The search covers 13 sheets that contain selenium, with a minimum direct gap of 1.08 eV, within 0.05 eV, as the aim. One candidate at a time is calculated with LDA in CP2K.

Earlier calculations give the mean nearest-neighbour distance of each candidate, as listed in the table below.

```
candidate                      form  mean nearest-neighbour distance (Å)
Sn3Se4S2               single layer                                2.616
Al2SeS                     3 layers                                2.362
Sn4SeS3                single layer                                2.605
Ga2SeS      turned 180°, Se over Ga                                2.377
Ge4SeS3                single layer                                2.412
Sc2TeSeS               single layer                                2.606
GaSbSe3                single layer                                2.652
InBiSe3                single layer                                2.740
ZrTiSn2Se8             single layer                                2.579
Sb4Se3S3               single layer                                2.575
Bi2Se2S                    2 layers                                2.852
GaInTeSe                   4 layers                                2.605
Pb4SeS3                single layer                                2.723
```

Since earlier results for sheets that contain selenium mostly pair a larger mean nearest-neighbour distance with a smaller minimum direct gap, the search is steered accordingly.

1. For Bi2Se2S, the first candidate, the minimum direct gap comes out as 0.51 eV.
2. The result is too low, which points to a smaller mean nearest-neighbour distance. The next candidate is therefore Pb4SeS3, with a mean nearest-neighbour distance of 2.723 Å, and it gives 0.75 eV.
3. A linear estimate from the last two results places the target near a mean nearest-neighbour distance of 2.546 Å. The closest remaining candidate is Sb4Se3S3 (2.575 Å), which gives 1.06 eV.

The crystal sought is thus found, its value meeting the target of 1.08 eV within the tolerance.